**Which biaxial strain in the (001) plane gives the target volume per atom in Ag3Pt (Cu3Au type)**

The question is what biaxial strain in the (001) plane brings the volume per atom of Ag3Pt (Cu3Au type) to 16.071 Å³, give or take 0.010 Å³. It is settled by EAM calculations in LAMMPS. No setting other than 0, +0.75, +1.5 and +2.25 % can be run.

Starting at +0.75 %, the value comes out at 16.002 Å³.

The value so far is too low. Since stretching a crystal usually gives it more volume, the next setting is +1.5 %, on the side this points to. It gives 16.076 Å³. The result is within the tolerance. The search is complete after two runs.